# Crystals of three elements: a search by Debye temperature

We search 15 crystals of three elements for one with a Debye temperature of 230.7 K, allowing 20.0 K either way. Each candidate is calculated on its own, with PBEsol in the unnamed code.

Before we start, it helps to look at the volume per atom of each candidate. These values come from earlier calculations:

\begin{tabular}{lr}
\hline
candidate & volume per atom (Å³) \\
\hline
Al5AsP4 (Imm2) & 20.9 \\
NbGaO4 (P2/c) & 10.6 \\
GaInTe5 (I-4) & 31.7 \\
SrHfO3 (cubic perovskite) & 13.8 \\
ScAgS2 (P-42\_1m) & 18.5 \\
Mg3ZnF8 (Immm) & 11.1 \\
Ti3TaGe2 (I4mm) & 15.8 \\
SnSiO4 (Pnc2) & 9.8 \\
V2GaC (R-3m) & 11.7 \\
Cs2Sn2O3 (R-3m) & 25.5 \\
Mo2AsN (P-6m2) & 12.6 \\
BeInN (P2\_1/c) & 13.2 \\
Ga4In3Sb7 (R3m) & 31.2 \\
Mg5Zn2O7 (C2/m) & 9.5 \\
AlB2Sb3 (C222\_1) & 21.2 \\
\hline
\end{tabular}

To choose well, we use what earlier results show for crystals of three elements, namely that a larger volume per atom mostly comes with a lower Debye temperature. We start with V2GaC. Its Debye temperature comes out as 565.2 K. The value is above the target. We move to a larger volume per atom and pick Ga4In3Sb7, with 31.2 Å³, which gives 218.9 K. This is the one we were after, with the target of 230.7 K met, and the search ends after two runs.